# A search over biaxial strain in the (0001) plane for a chosen strain normal to the plane of AlBO3 (R-3c)

For AlBO3 (R-3c), the question was at which biaxial strain in the (0001) plane its strain normal to the plane would equal −0.9 %, to within 0.2 %. Runs with PBEsol in Quantum ESPRESSO were made to answer it. Runs could be performed only at -3, -1.5, +1.5 and +3 %.

The first run, at +3 %, gave −1.6 %. At this stage the result was too low. It is known that a crystal that is stretched in a plane usually gets thinner across it, so the search moved to −1.5 %. There the value was 0.9 %.

Drawing a straight line through the last two results placed the target near +1.7 %. The closest setting available was +1.5 %, and it gave −0.8 %. This was within the tolerance, and the search ended there.

The runs were recorded as follows, listed in the order of execution.

```json
[
  {"strain (%)": 3, "normal strain (%)": -1.6},
  {"strain (%)": -1.5, "normal strain (%)": 0.9},
  {"strain (%)": 1.5, "normal strain (%)": -0.8}
]
```